**Search among crystals of space group Imm2 for a specified density**

For 9 crystals of space group Imm2, the task is to find one whose density equals 6.0 g/cm³ within 0.1 g/cm³, by calculating the density of single candidates in SIESTA 5.4.2 with WC. The mean atomic mass is known for all candidates, as shown in the table.

| candidate | mean atomic mass (u) |
|---|---|
| In3As2N | 84.72 |
| Al3SbAsP | 51.43 |
| NaNO2 | 17.25 |
| NaTi2O4 | 26.10 |
| GaSb2AsP2 | 75.02 |
| Cu2SnTe3 | 104.77 |
| Al3SbAs2 | 58.76 |
| Al2GaAsP2 | 43.43 |
| In3SbAsP | 95.35 |

In earlier results for crystals of space group Imm2, the mean atomic mass and the density mostly rise together: a higher mean atomic mass goes with a higher density. This trend is used in selecting the next candidate.

Starting with Al2GaAsP2, a value of 3.4 g/cm³ was obtained. Being below the target, the result points to a higher mean atomic mass. For Cu2SnTe3 (mean atomic mass 104.77 u), the calculation gave 6.0 g/cm³. The value falls within the tolerance, so the search was stopped at this crystal.